The question here is at which strain along [100] under uniaxial stress the density of Cd4TeSe2S (Pmm2) reaches 5.70 g/cm³, within 0.01 g/cm³, and we answer it with Stillinger-Weber calculations in LAMMPS. Now, runs can be done at -3, -1.5, 0, +1.5 and +3 %, but not at any other setting.

Beginning at 0 %, the result is 5.61 g/cm³. The value so far is too low, and since stretching a crystal usually lowers its density, the next setting to try is -3 %, which gives 5.70 g/cm³. That meets the target. At -3 % we have 5.70 g/cm³, and it took two runs to get there.